We look for the pressure that brings the density of W4MoC5 (Cm) to 15.062 g/cm³, allowing a deviation of 0.030 g/cm³. Each run uses PBEsol in VASP 6.6.1. We are restricted to runs at 0, 5, 10 and 20 GPa.

The first run, at 0 GPa, gives 14.384 g/cm³.

The value so far is too low. Since pressure raises the density, the next setting to try is 5 GPa, which gives 14.560 g/cm³.

A straight line through the last two runs reaches the target at about 19.3 GPa. The nearest available setting is 20 GPa, which gives 15.052 g/cm³.

This is within the tolerance of the target, so the search ends here.

Every calculation mentioned above appears in the table below, listed in the order it was run.

```
pressure (GPa)	density (g/cm³)
0	14.384
5	14.560
20	15.052
```